## Tuning the volume per atom of Si (P6_3/mmc) through the biaxial strain in the (11-20) plane

The aim of this part of the work was to locate the biaxial strain in the (11-20) plane for which the volume per atom of Si (P6_3/mmc) equals 21.1 Å³ within a tolerance of 0.1 Å³. The calculations were carried out with PBE in VASP. Since runs are possible only at 0, +1, +2 and +3 %, the answer is restricted to these values.

At 0 %, the initial run gives 20.4 Å³. It is known that stretching a crystal usually gives it more volume. As the current result was too low, this pointed to +1 % as the next setting, and the run there gave 20.7 Å³. A straight line through the last two results reaches the target at about +2.3 %. The nearest available setting is +2 %, which gives 21.1 Å³. The result is thus within the tolerance, and the search concluded after three runs in total.